### Search among crystals that contain tellurium for a specified density

We sought, among 15 crystals that contain tellurium, a crystal with a density of 3.9 g/cm³, within 0.2 g/cm³. The density was calculated for one candidate at a time with PBE in VASP 6.6.1.

The candidates and their known mean atomic mass are as follows.

```
candidate,structure,mean atomic mass (u)
Sn3Te,Pm-3n,121
TiSiTe4,F-43m,98
CdTe,P4_322,120
InReSb2Te,P-4m2,134
ZrTeBr,P-6m2,100
Mg2CdTe3,P1,91
Ga6GeTe,R-3,77
In5Bi7Te5Se7,P1,134
Al5TeO4,P-3m1,33
ScInTeSe,P3m1,92
Sc3Te2,P-6m2,78
Mo2Te,antifluorite,106
Zn2BeTe3,P2_1,87
Sn3TeO2,P4/mmm,86
BeCd3Te4,I4/mmm,107
```

The choice of the next candidate draws on earlier results for crystals that contain tellurium, in which a higher mean atomic mass was mostly accompanied by a higher density.

The calculation for Sn3Te, the first candidate, gives 6.8 g/cm³.

Being above the target, this result points to a lower mean atomic mass. Ga6GeTe, with 77 u, was therefore calculated next and gives 5.9 g/cm³.

This is too high, so a crystal with a lower mean atomic mass was chosen next: Al5TeO4, with a mean atomic mass of 33 u. It gives 3.9 g/cm³.

The calculation for Al5TeO4 yields 3.9 g/cm³, satisfying the target. This concluded the search after three runs.